## The biaxial strain in the (001) plane that gives MgZn3O4 (I-42m) a chosen strain normal to the plane

The aim is to find the biaxial strain in the (001) plane at which the strain normal to the plane of MgZn3O4 (I-42m) reaches -1.19 %, within 0.20 %. Calculations with rigid-ion Morse in LAMMPS 22 Jul 2025 answer this. Calculations could be carried out at -1.5, -0.75, +0.75 and +1.5 % and at no other settings.

Run one is at -1.5 %, with a result of 2.40 %. The result so far is too high. It is known that a crystal that is stretched in a plane usually gets thinner across it. The next run therefore uses -0.75 %. It gives 1.23 %. By a linear estimate, the target lies at roughly +0.80 %. The run is made at +0.75 %, the nearest available setting. It returns -1.26 %. This is close enough to the target value of -1.19 %. The search therefore ends.